### Tuning the volume per atom of Mg3Sb2 (P-3m1) through the share of Sb replaced by As

In this section I look for the share of Sb replaced by As that brings the volume per atom of Mg3Sb2 (P-3m1) to 24.371 Å³, within 0.200 Å³, with calculations done in UPET at the PET-MAD-S 1.6 level. Only the settings 0, 25, 50, 75 and 100 % were available for the runs.

Starting at 25 %, the calculation returns 24.865 Å³.

The result is above the target, but with only one run it is not clear in which direction to change the setting, so I ran a second calculation at 75 %, giving 22.597 Å³.

As the target is somewhere between the results at 25 % and 75 %, a run at 50 %, between the two, was made next, and the result is 23.695 Å³.

Neither 25 % nor 50 % meets the tolerance, although the target of 24.371 Å³ lies between their results and the two settings are neighbours. The closest result is 24.865 Å³, from 25 %. Drawing a straight line between both results gives about 36 % for the target.